This entry documents a search among 9 crystals with the half-Heusler structure for a maximum zone-centre phonon frequency without LO shift of 233 cm⁻¹ (tolerance 2 cm⁻¹), evaluating candidates individually with optB88-vdW in VASP. The mean atomic mass of each candidate is already known and is listed below.

```
candidate  mean atomic mass (u)
NbNiSi                    59.89
ZrPtSi                   104.80
TiPtSi                    90.34
HfAlPd                   103.96
TaNiSi                    89.24
HfPtSi                   133.89
HfAlCu                    89.67
LiSnBi                   111.54
HfAlAu                   134.15
```

Earlier results for crystals with the half-Heusler structure show that those with a higher mean atomic mass mostly have a lower maximum zone-centre phonon frequency without LO shift. This guides the choice of the next candidate.

The first calculation, for HfAlCu, yields 283 cm⁻¹.

As the result exceeds the target, the next candidate should have a higher mean atomic mass. LiSnBi, with 111.54 u, yields 165 cm⁻¹.

A straight line through the last two results puts the target at a mean atomic mass of about 98.94 u. Of the remaining candidates, HfAlPd comes nearest (103.96 u) and gives 234 cm⁻¹.

This value lies within the tolerance, which identifies the crystal sought. The search stops after three runs.